The task is to find, among 10 crystals that contain lead, one whose minimum direct gap equals 1.0 eV to within 0.1 eV. Candidates are calculated one after another with r2SCAN, using VASP. The atomic positions and cell shapes come from a prior relaxation at the PBE level. For each candidate, the mean atomic mass is available in advance, as shown here.

```
candidate	structure	mean atomic mass (u)
SrZr2PbO6	I-42m	57.33
Pb5SeS4	R-3m	124.32
Mg2ZnPbTe4	R3m	103.95
Pb4Te2SeS	P2/m	149.38
Pb2SeS	P4/mmm	131.36
Zn3WPb3Sb2O14	P321	63.87
Pb6TeSe3S2	Cm	139.32
ZrTi2Pb3O9	P4mm	63.50
Pb6S5O	C2/m	118.29
Rb2SrPbBr6	P2_1/c	94.52
```

The choice of candidates is guided by a trend seen in earlier results for crystals that contain lead, in which a higher mean atomic mass is mostly accompanied by a smaller minimum direct gap.

Beginning with Rb2SrPbBr6, the minimum direct gap is found to be 3.1 eV. Too high, then. Moving to a higher mean atomic mass leads to Pb4Te2SeS (149.38 u), for which the calculation returns 0.9 eV. With this value close to 1.0 eV, the search has found its crystal after two runs.